Calculations with r2SCAN in VASP 6.6.1 are used to find the pressure that brings the mean nearest-neighbour distance of NbWMo (P3m1) to 2.7503 Å, within 0.0010 Å. Calculations can be done at 0, 2, 4 and 6 GPa and at no other setting.

The search begins at 2 GPa, with a result of 2.7572 Å.

It is known that pressure usually brings the atoms closer together. With the current value too high, the search continues at 4 GPa, which yields 2.7504 Å. This agrees with 2.7503 Å to within the tolerance, and the search is complete.